Screening crystals that contain arsenic for a target effective hole mass

Which of 11 crystals that contain arsenic reaches an effective hole mass of 0.263 mₑ, within 0.008 mₑ? PW91 calculations in SIESTA test one candidate at a time.

The table lists the band gap of each candidate, as known from earlier calculations.

```
candidate   structure  band gap (eV)
Ga2AsP          P-4m2          0.727
Ga4As3P            Cm          0.415
Al2Ga2AsP3         Cm          1.389
Ga4SbAsP2         I-4          0.491
Al2In2AsP3         Cm          1.020
Al3AsP2          Imm2          1.524
Al3Sb2As        I-4m2          0.933
Al4Ga2As5P         Cm          1.104
Y2BeAs2Te       P-6m2          0.902
La2BeAs2Te      P-6m2          1.234
Al2InAsP2        P3m1          1.495
```

Earlier results for crystals that contain arsenic show that a larger band gap mostly goes with a larger effective hole mass, which guides the choice.

Starting with La2BeAs2Te, the calculated effective hole mass is 0.446 mₑ. This is too high. The next candidate should have a smaller band gap. Ga4SbAsP2, at 0.491 eV, gives 0.095 mₑ. A straight line through the last two results puts the target at a band gap of about 0.847 eV. Of those left, Y2BeAs2Te comes nearest (0.902 eV) and gives 0.301 mₑ. The linear estimate from the last two results is a band gap of about 0.826 eV. The closest remaining candidate is Ga2AsP, at 0.727 eV: 0.110 mₑ. Search closed without a match. The results so far and the search rule place the wanted crystal at a band gap between 0.727 eV and 0.902 eV, but none of the untried candidates falls in that range. The closest result was that of Y2BeAs2Te, at 0.301 mₑ.